The question here is what biaxial strain in the (001) plane brings the band gap of CaCdO2 (P4/mmm) to 0.25 eV, to within 0.01 eV. Calculations with PBE in SIESTA answer it. For this check, the available settings are 0, +1.2, +2.4 and +3.6 %, so the answer has to come from one of those.

Starting at 0 % gives 0.39 eV.

The value from the first run is too high, and that run used the end setting of the range. So the only settings worth trying are on the opposite side. With +2.4 % the result is 0.24 eV. Close enough to the target of 0.25 eV. Done after two runs.